We look for the biaxial strain in the (0001) plane at which AlBP2 (P3m1) has a strain normal to the plane of −0.386 %, within 0.080 %, using PET-OMat-S calculations in UPET. Calculations are available only at the following settings: -2, -1, +1 and +2 %.

Starting at +2 %, the run gives −0.683 %. So far the result is too low. It is known that a crystal that is stretched in a plane usually gets thinner across it. The search therefore continues with +1 % and obtains −0.339 %. The search is complete, since the result now meets the target of −0.386 % within the tolerance. It used two runs.